Out of 13 crystals of two elements, one with a mean nearest-neighbour distance of 2.2819 Å is sought, within 0.0400 Å. Each candidate is calculated in turn with PET-MAD-S 1.6 in UPET. For each candidate, the mean atomic mass is already available:

```
candidate    structure  mean atomic mass (u)
MgN2            I4/mmm                  17.4
RuMo           WC type                  98.5
PbO2            rutile                  79.7
Li3As            Fm-3m                  23.9
CaH2          P6_3/mmc                  14.0
InAg                Pm                 111.3
Zn3Tl             Immm                 100.1
Ti3Ga         P6_3/mmc                  53.3
RuN        zinc blende                  57.5
CaPd         CsCl type                  73.2
Ag3Pd             Pnnm                 107.5
TiGa            P4/mmm                  58.8
CaSi2             R-3m                  32.1
```

For crystals of two elements, earlier results show that the mean nearest-neighbour distance is mostly larger where the mean atomic mass is higher. This helps in choosing which candidate to try.

First comes Zn3Tl, with a mean nearest-neighbour distance of 2.6843 Å.

Too high. The search moves to a lower mean atomic mass and takes CaPd (73.2 u). Its result is 3.0317 Å.

The rule of thumb fails for CaPd, whose result moved away from the target. The mean atomic mass is only part of the picture. The search goes on. Since the value is too high, CaH2 is chosen next for its lower mean atomic mass, 14.0 u. It gives 2.3051 Å.

That settles it: this is the crystal that was looked for.